### Finding the share of Sc replaced by In that gives ScN (rock salt) the wanted Grüneisen parameter

Goal: find the share of Sc replaced by In that brings the Grüneisen parameter of ScN (rock salt) to 2.02 within 0.02, using PBEsol calculations in Quantum ESPRESSO 7.5. Runs are available only at 0, 25, 50, 75 and 100 %.

A first calculation at 0 % yields 1.76.

I began at one end of the available settings. The value was too low, so the only settings left to try were on one side, and I continued with 50 %. It gave 2.01.

This is close enough to the target of 2.02, and the search ends after two runs.